The aim is to find the biaxial strain in the (0001) plane at which the density of CrAgS2 (R3m) reaches 5.327 g/cm³, within 0.010 g/cm³. This is determined by a series of PET-OMat-S calculations in UPET. Within this study, a crystal can be evaluated at -4.5, -3, -1.5 and 0 % only.

A first calculation is made at −3 % and returns 5.218 g/cm³.

The result up to this point is too low. Given that stretching a crystal usually lowers its density, the setting −4.5 % is examined next. It gives 5.320 g/cm³.

With this result inside the tolerance, the search is complete after two runs.